Tuning the lattice parameter c of BN (Fmm2) by share of N replaced by P

Using GFN1-xTB in tblite, we search for the share of N replaced by P that gives BN (Fmm2) a lattice parameter c of 4.314 Å, within 0.060 Å. Calculations were possible only at 0, 25, 50, 75 and 100 %.

Our first run is at 75 %, and it comes out at 5.257 Å.

This is too high, but a single point does not show the direction, so we make a second run at 25 %. The result is 4.649 Å.

Still short of the target after a step in the right direction, we move on to 0 % and get 4.338 Å.

Since the result now agrees with the target within the tolerance, no further runs are needed.